Exercise: which of 12 crystals that contain nickel has a volume per atom of 14.5 Å³, within 0.3 Å³? The volume per atom is calculated with LDA in VASP 6.6.1, one candidate at a time. The table lists the known mean atomic mass of each candidate.

| candidate | mean atomic mass (u) |
|---|---|
| NiCu2 (Immm) | 62 |
| NiRuSi2 (P2_1) | 54 |
| CoNiSn4 (R-3m) | 99 |
| Hf2Ni2SiGe (Pmn2_1) | 96 |
| FeNiB2 (Pmn2_1) | 34 |
| Ni3Pd (Cu3Au type) | 71 |
| Fe2Co2Ni (I4mm) | 58 |
| TiNi2PdGe4 (Pm) | 70 |
| InNi2Cu (P4/mmm) | 74 |
| CoNiC2O6 (R-3) | 24 |
| Co3NiSi8 (Cmmm) | 38 |
| Ta2NiRuSi2 (R-3m) | 96 |

Among crystals that contain nickel, a higher mean atomic mass mostly goes with a larger volume per atom. This is known from earlier results, and it guides our choice. The search begins with Co3NiSi8, which gives 12.4 Å³. This is too low. So we pick a crystal with a higher mean atomic mass: NiRuSi2, with 54 u. It gives 11.8 Å³. The value for NiRuSi2 went away from the target. The mean atomic mass is clearly not the only factor. The search continues. We are too low. A crystal with a higher mean atomic mass should help. InNi2Cu has 74 u and gives 12.4 Å³. The value falls short of the target. Next is Hf2Ni2SiGe, with a higher mean atomic mass, namely 96 u. The calculation gives 14.2 Å³. This crystal meets the target of 14.5 Å³. We stop after four runs.